To find the pressure at which the density of MgCoAu (Amm2) is 10.287 g/cm³, within 0.040 g/cm³, I ran a series of calculations with PBE in the unnamed plane-wave code. The settings open to us are 0, 2.5, 5 and 10 GPa, and no other values can be run.

To begin with I tried 0 GPa, which gave 9.819 g/cm³.

The value so far was too low, and since pressure raises the density, the next setting had to lie on the side that corrects this. I chose 5 GPa, which gave 10.304 g/cm³. Since this lies within the tolerance, the search was complete after two runs.